## How to tune the volume per atom of Fe3NiN (Pm-3m) through the pressure

Here we search for the pressure that gives Fe3NiN (Pm-3m) a volume per atom of 9.979 Å³, to within 0.020 Å³. The calculations are done with PBEsol, using VASP 6.6.1. Only the following settings are open to us for calculations: 0, 1.5, 3, 4.5 and 6 GPa. Any answer must come from one of these.

We begin at 6 GPa. This first run gives 9.813 Å³. At this point the result is too low. Here a basic fact helps us: pressure lowers the volume per atom. Following it, we choose 4.5 GPa for the next run and obtain 9.878 Å³.

A linear estimate from the last two runs puts the target at about 2.2 GPa. The nearest setting we can use is 1.5 GPa, which gives 10.171 Å³. If we draw a straight line through the last two results, it meets the target at roughly 3.5 GPa. We take the closest available setting, 3 GPa, and get 9.968 Å³. Because this is within the tolerance, the search is finished after four runs.

The table below lists every run described above, in the order in which it was made.

```
pressure (GPa),volume per atom (Å³)
6,9.813
4.5,9.878
1.5,10.171
3,9.968
```